The task is to find, among 10 films that contain gallium, a crystal with a work function of 4.168 eV, within 0.040 eV. Candidates are calculated one after another with PBEsol in GPAW 26.7.0.

For each candidate, the mean nearest-neighbour distance has already been calculated. These values are collected in the following table.

| candidate | crystal structure | film | mean nearest-neighbour distance (Å) |
|---|---|---|---|
| AlGa(100) | C2/m | 14.2 Å | 2.832 |
| GaCdNiSn(10-10) | – | 7 Å, Ga at the surface | 2.496 |
| TiGa(110) | P4/mmm | 21.6 Å | 2.768 |
| Be2GaCo4Ge(11-20) | R-3m | 3.8 Å | 2.289 |
| Ga4In(100) | P4/nbm | 5.7 Å | 2.671 |
| Ga3Fe(001) | P4_2/mnm | 9.7 Å | 2.390 |
| GaInS3(001) | C2/m | 14.0 Å | 2.354 |
| Al2Ga(001) | C2/c | 4.6 Å | 2.848 |
| YGaPt(10-10) | P-62m | 18.9 Å | 2.724 |
| LiGa3(111) | Cu3Au type | 4.6 Å | 2.783 |

The choice is guided by earlier results for films that contain gallium, which show that those with a larger mean nearest-neighbour distance mostly have a smaller work function. Starting with YGaPt(10-10), the work function is found to be 3.374 eV. Too low. We move to a smaller mean nearest-neighbour distance and take Ga3Fe(001), whose mean nearest-neighbour distance is 2.390 Å. The result is 4.526 eV. From the last two results, a linear estimate places the target near a mean nearest-neighbour distance of 2.494 Å. GaCdNiSn(10-10), with 2.496 Å, is the nearest candidate left and gives 4.129 eV. The result falls within the tolerance, and the search among the crystals stops here after three runs.